Task: find the share of Ni replaced by Ti at which Al3NiPt (P3m1) has a volume per atom of 16.425 Å³, give or take 0.100 Å³. Each run uses SevenNet-l3i5 in SevenNet. Bear in mind that the runs are limited to 0, 33.3, 66.7 and 100 %.

At 0 %, the starting point, the value is 15.030 Å³. Starting at an extreme setting gave a value that was too low. Only one direction is now open. The next run uses 33.3 % and returns 15.809 Å³.

From the last two runs, a linear estimate gives roughly 60 %. The closest setting we can use is 66.7 %. There the value is 16.494 Å³. This meets the target of 16.425 Å³. We stop here.